The aim is to find which of 10 crystals that contain tungsten has a maximum zone-centre phonon frequency without LO shift of 209.6 cm⁻¹, to within 20.0 cm⁻¹. The maximum zone-centre phonon frequency without LO shift is calculated for one candidate at a time with MACE-MPA-0 in MACE.

Previously calculated values of the mean nearest-neighbour distance are as follows for each candidate.

```
candidate    structure  mean nearest-neighbour distance (Å)
TiWSi2            Imm2                               2.5473
W2MoO9           P-3m1                               1.9269
Nb2W5             C2/m                               2.7701
ZrW2       cubic Laves                               2.8685
NbWSi3Ge            Cm                               2.6463
TaNbW             Amm2                               2.8011
TaWSi2          Pmc2_1                               2.4875
Ti2V2WC5          R-3m                               2.1207
NbW2Mo3           Amm2                               2.7326
WMo2N3          Cmc2_1                               2.1658
```

Among crystals that contain tungsten, a larger mean nearest-neighbour distance has mostly gone with a lower maximum zone-centre phonon frequency without LO shift in earlier results. The search uses this to pick the next candidate.

The first calculation, for WMo2N3, gives a maximum zone-centre phonon frequency without LO shift of 631.5 cm⁻¹. As the result is too high, the search moves to a larger mean nearest-neighbour distance, choosing NbW2Mo3 (2.7326 Å). This gives 245.9 cm⁻¹. A straight line through the last two results puts the target at a mean nearest-neighbour distance of about 2.7860 Å. Of the candidates left, TaNbW comes nearest (2.8011 Å), and it gives 220.7 cm⁻¹. This crystal is therefore the one that was looked for, and no further candidates need checking.